Target for this search: an effective electron mass of 0.304 mₑ, within 0.010 mₑ, among 12 crystals of four elements. The candidates are calculated one by one with r2SCAN in the unnamed plane-wave code. The candidates and their minimum direct gap, as obtained in earlier calculations, are as follows.

| candidate | minimum direct gap (eV) |
|---|---|
| BaSrIn2O5 (Cc) | 1.49 |
| Al2Ga2SiO8 (C2/m) | 4.46 |
| MgZn2CdO4 (Amm2) | 1.17 |
| ZrSn2Pb3O9 (Cmmm) | 3.15 |
| Bi4TeSO4 (Cmmm) | 1.47 |
| Al3GaInP5 (R3m) | 1.75 |
| K3NaTe2O8 (P-3m1) | 3.30 |
| KNaAl2Te4 (I422) | 2.00 |
| Mg2AlAgTe4 (I-42m) | 2.31 |
| Al2CuAsSe2 (I-4m2) | 1.15 |
| MgZn5Se2S4 (P3m1) | 2.22 |
| ZrHfSn2O6 (R3m) | 3.19 |

In earlier work on crystals of four elements, crystals with a larger minimum direct gap have mostly shown a larger effective electron mass. The next candidate is chosen with this in mind.

1. First, KNaAl2Te4 was calculated, giving 0.338 mₑ.
2. The result exceeds the target. The next candidate is therefore Al3GaInP5, whose minimum direct gap is smaller at 1.75 eV. Its result was 0.358 mₑ.
3. For Al3GaInP5, the result moved in the wrong direction. This shows that the minimum direct gap is not all that matters. The search continues with the remaining candidates. As the value is too high, the search moved to a smaller minimum direct gap, choosing MgZn2CdO4 (1.17 eV). The calculation gave 0.231 mₑ.
4. A linear estimate from the last two results placed the target at a minimum direct gap of about 1.50 eV. The nearest candidate left was BaSrIn2O5 (1.49 eV), which gave 0.298 mₑ.

This identifies the crystal in question, and no further candidates were examined.